# Search over strain along [010] under uniaxial stress for a target volume per atom in TaNb2VO10 (Pm)

We search for the strain along [010] under uniaxial stress at which the volume per atom of TaNb2VO10 (Pm) reaches 13.743 Å³ within 0.010 Å³, using PBE calculations in GPAW. The available settings are limited to -2.4, -1.2, 0, +1.2 and +2.4 %.

We start at 0 % and obtain 13.808 Å³. We know that stretching a crystal usually gives it more volume. As the present value is too high, the search continues with -2.4 % and obtains 13.687 Å³. A linear estimate from the last two runs places the target near -1.3 %. We run the closest available setting, -1.2 %, and obtain 13.746 Å³. This satisfies the tolerance, and the search concludes.